Which of 10 crystals that contain gallium has an effective hole mass of 0.53 mₑ, within 0.02 mₑ? The effective hole mass is calculated with HSE06 in VASP, one candidate at a time.

The table below lists the minimum direct gap of every candidate, taken from earlier calculations.

| candidate | structure | minimum direct gap (eV) |
|---|---|---|
| Al3GaP4 | Amm2 | 2.306 |
| Ga2BP3 | Imm2 | 1.923 |
| GaCd2AgS4 | I-42m | 2.117 |
| GaCuS2 | I-42d | 2.197 |
| LuGaO3 | cubic perovskite | 5.425 |
| LiMg2GaS4 | I-42m | 4.397 |
| Ga2Cu2TeS3 | C2 | 1.837 |
| GaIn6P7 | R3 | 1.563 |
| AlGa3Ag4S8 | C2 | 2.476 |
| GaIn6Sb7 | R3 | 0.336 |

Within crystals that contain gallium, earlier results link a larger minimum direct gap to a larger effective hole mass in most cases. Candidates are chosen with this in mind.

First, Ga2BP3 is calculated. Its effective hole mass is 0.26 mₑ. Too low. Next is LiMg2GaS4, whose minimum direct gap is larger at 4.397 eV. Result: 0.72 mₑ. Too high. Next is AlGa3Ag4S8, whose minimum direct gap is smaller at 2.476 eV. Result: 0.64 mₑ. The result exceeds the target. Moving to a smaller minimum direct gap, we take GaCd2AgS4 (2.117 eV), which gives 0.59 mₑ. Based on the results so far and the search rule, the wanted crystal should have a minimum direct gap between 1.923 eV and 2.117 eV. None of the untried candidates lies in this range. The closest result was that of GaCd2AgS4, at 0.59 mₑ.